### Screening sheets that contain tin by electron affinity

Calculations with r2SCAN+rVV10 in the unnamed plane-wave code are used, one candidate at a time, to find which of 8 sheets that contain tin reaches an electron affinity of 3.32 eV, allowing 0.10 eV. The following table gives, for each candidate, the band gap obtained in earlier calculations.

\begin{tabular}{lrr}
\hline
candidate & form & band gap (eV) \\
\hline
Pt2Sn3S10 & single layer & 2.0 \\
GeSnBi4Te8 & 2 layers & 0.8 \\
ZrSnS4 & single layer & 0.6 \\
Hf3SnSe2S6 & single layer & 0.3 \\
ZrTiSnSe6 & single layer & 0.5 \\
ZnSn2O3 & single layer & 2.4 \\
SnTe & 3 layers & 0.6 \\
GeSnI2Br2 & single layer & 1.9 \\
\hline
\end{tabular}

Earlier results for sheets that contain tin point to a tendency for the electron affinity to be smaller when the band gap is larger, and the search makes use of this. First to be calculated is ZrSnS4, which comes out at 6.28 eV. To bring the result down, a crystal with a larger band gap is needed, and ZnSn2O3, with a band gap of 2.4 eV, gives 2.91 eV. Following a straight line through the last two results, the target should lie at a band gap of about 2.2 eV. The nearest candidate still available is Pt2Sn3S10, with 2.0 eV, and it gives 4.69 eV. After three runs, the closest result remains that of ZnSn2O3, at 2.91 eV. The search rule and the values obtained so far indicate that the wanted crystal has a band gap between 2.0 eV and 2.4 eV, and as no untried candidate lies in that range, the search ends without a match.